The question here was which of the 17 films with (10-10) faces that contain tellurium reaches a work function of 4.494 eV to within 0.040 eV. I used PBEsol in GPAW and calculated the candidates one after the other.

From earlier calculations, I already knew the mean nearest-neighbour distance of each candidate. These values are listed here:

\begin{tabular}{lrrr}
\hline
candidate & crystal structure & film & mean nearest-neighbour distance (Å) \\
\hline
Ni3Te4Cl2(10-10) & – & 10 Å, Cl at the surface & 2.452 \\
Ni3P2Te4(10-10) & – & 10 Å, P at the surface & 2.374 \\
Ge2TeS(10-10) & – & 7 Å, S at the surface & 2.672 \\
Ni3Te2Se(10-10) & – & 10 Å, Se at the surface & 2.534 \\
PtTe2(10-10) & CdI2 type & 10.5 Å & 2.640 \\
CrFeTe2(10-10) & P-3m1 & 6.9 Å & 2.578 \\
Ni3Te4I2(10-10) & – & 10 Å, I at the surface & 2.540 \\
ScInBiTe3(10-10) & – & 8 Å, Sc at the surface & 2.878 \\
Ge2TeSe(10-10) & – & 7 Å, Se at the surface & 2.737 \\
NiTe2(10-10) & – & 10 Å, Te at the surface & 2.501 \\
Pb3Te2Se(10-10) & P-3m1 & 3.9 Å & 2.899 \\
GeTe(10-10) & NiAs type & 14.7 Å & 2.849 \\
MnNiTe2(10-10) & P-3m1 & 10.4 Å & 2.601 \\
In2BiTe3(10-10) & P-3m1 & 3.8 Å & 2.839 \\
CsTaTe3(10-10) & P6\_3/mmc & 6.9 Å & 2.979 \\
CrTe(10-10) & NiAs type & 3.5 Å & 2.748 \\
CrPtTe4(10-10) & P-3m1 & 10.3 Å & 2.624 \\
\hline
\end{tabular}

My choice was guided by a trend in earlier results for films with (10-10) faces that contain tellurium: those with a larger mean nearest-neighbour distance mostly have a smaller work function.

My first calculation was for Ni3Te4Cl2(10-10), with a result of 5.513 eV.

Since the result was above the target, I moved to a larger mean nearest-neighbour distance and tried Pb3Te2Se(10-10) (2.899 Å), which gave 4.118 eV.

I drew a straight line through my last two results, which reaches the target at a mean nearest-neighbour distance of roughly 2.779 Å. I therefore chose CrTe(10-10), whose mean nearest-neighbour distance is 2.748 Å, and got 4.517 eV.

I took this crystal as the answer, having made three runs.